This search looks for a crystal with a band gap of 1.92 eV, within 0.07 eV, among 9 crystals of space group P3m1 that contain nitrogen. Each candidate is calculated separately with mBJ as implemented in VASP. Geometries were taken from a prior relaxation with r2SCAN.

The following table lists the mean atomic mass, already known, for each candidate.

| candidate | mean atomic mass (u) |
|---|---|
| YScInN3 | 48.45 |
| Ga2InBN4 | 40.14 |
| AlGa4BN6 | 33.39 |
| AlGa4InN6 | 42.06 |
| AlB2N3 | 15.10 |
| Al2InBN4 | 29.45 |
| Sc2InBN4 | 33.95 |
| YAlBN3 | 28.12 |
| YScAlN3 | 33.81 |

Earlier results show that for crystals of space group P3m1 that contain nitrogen the band gap is mostly smaller when the mean atomic mass is higher. The choice of candidates follows this trend.

The first candidate is YScAlN3, with a calculated band gap of 1.26 eV.

The result is too low. The next candidate therefore has a lower mean atomic mass: YAlBN3, at 28.12 u, which gives 2.69 eV.

A straight line through the last two results places the target at a mean atomic mass of about 31.18 u. Of the remaining candidates, Al2InBN4 comes closest, at 29.45 u, and gives 1.91 eV.

This meets the target within the tolerance, and the crystal sought is thus identified.